## Work function screening across films that contain silicon

Among 12 films that contain silicon, a crystal with a work function of 4.077 eV ± 0.030 eV is sought. Candidates are calculated one by one with PBE in the unnamed code.

Table: mean nearest-neighbour distance of the candidates, from earlier calculations.

| candidate | crystal structure | film | mean nearest-neighbour distance (Å) |
|---|---|---|---|
| ZrTiSi2Ge2(110) | F222 | 4.4 Å | 2.566 |
| Cr2Ni5Mo3Si5(110) | – | 10 Å, Cr at the surface | 2.354 |
| NiPtSi2(100) | Pmn2_1 | 7.0 Å | 2.320 |
| ZrSi2(110) | Fddd | 11.0 Å | 2.567 |
| TaSi2(0001) | – | 11 Å, Ta at the surface | 2.594 |
| Si3Ge4Sn2C(010) | Imm2 | 6.0 Å | 2.372 |
| ZrTaW2Si4(010) | – | 10 Å, Ta at the surface | 2.496 |
| NiIrSi2(010) | Pmc2_1 | 6.0 Å | 2.299 |
| TiW3Si3Ge2(110) | – | 14 Å, Ti at the surface | 2.598 |
| Pt2SiGe(100) | Pmma | 5.0 Å | 2.457 |
| Ti2SiGe(010) | C2/m | 7.3 Å | 2.634 |
| Co2Si(100) | Pnma | 9.8 Å | 2.303 |

The selection uses a trend seen in earlier results for films that contain silicon: a larger mean nearest-neighbour distance mostly comes with a smaller work function.

The search begins with NiPtSi2(100), for which the calculated work function is 4.839 eV.

Too high. Moving to a larger mean nearest-neighbour distance, TiW3Si3Ge2(110) (2.598 Å) is calculated next and gives 4.489 eV.

Since the result exceeds the target, the search turns to Ti2SiGe(010), whose mean nearest-neighbour distance is larger, at 2.634 Å. Its result is 4.098 eV.

This meets the target within the tolerance, and the search among the crystals ends here.